Crystals of four elements screened for a target volume per atom

The question is this. Which of 11 crystals of four elements has a volume per atom of 17.64 Å³, within 0.70 Å³? The volume per atom is calculated for one candidate at a time, with PET-OMat-S in UPET. Each candidate is listed with its mean atomic mass, which is known beforehand.

```
candidate    structure  mean atomic mass (u)
Al4CoNiPt2        Amm2                 76.96
TaNb4W2Mo3        Amm2                120.81
Mg2Cd3TeS4       I-4m2                 64.17
Zr2HfTiN4         P2/m                 58.10
Ga2In2SbAs3         Pm                 89.45
Ga2In2Sb3As         Cm                101.16
Sr2MnHgO4       P4/mmm                 61.85
TiV2WN4           Pmm2                 48.70
Li2FeSiO4        I-42m                 20.23
ScAl4GaN6           Cm                 25.55
Ti2V2CN          I-4m2                 37.27
```

For crystals of four elements, earlier results indicate that the mean atomic mass and the volume per atom tend to rise together. This informs which candidate to try.

The first candidate is Ga2In2Sb3As. Its volume per atom comes out as 31.44 Å³.

Too high. We move to a lower mean atomic mass and select TiV2WN4, with 48.70 u. There the value is 9.34 Å³.

A straight line through the two latest results suggests a mean atomic mass of about 68.40 u. Since Mg2Cd3TeS4 lies nearest, at 64.17 u, it is calculated next. The value is 26.66 Å³.

The last two results define a straight line. It reaches the target at a mean atomic mass of about 56.11 u. Among those left, Zr2HfTiN4 is closest, at 58.10 u, and gives 11.44 Å³.

A linear estimate from the last two results points to a mean atomic mass near 60.57 u. The closest candidate left is Sr2MnHgO4, with 61.85 u. Its value is 17.71 Å³.

This is the crystal we were looking for.